Adjustment of thickness of a film with (110) faces to reach a target electron affinity in ZnSe (zinc blende)

The aim is to determine at which thickness of a film with (110) faces the electron affinity of ZnSe (zinc blende) reaches 3.44 eV, within 0.01 eV. This is addressed with calculations at the HSE06@PBE level in GPAW. The geometries were not optimized with the present method. They had been relaxed with r2SCAN in advance. Calculations are available only at 6, 8, 10 and 12 Å.

Initially, a run is made at 8 Å. It returns 3.51 eV. Since the result exceeds the target and the direction of the dependence is not yet known, a further run follows at 12 Å. The result there is 3.66 eV.

The previous step proved to be in the wrong direction. The next run is placed on the other side, at 6 Å, and returns 3.44 eV. The value is thus close enough to the target of 3.44 eV, and the search concludes.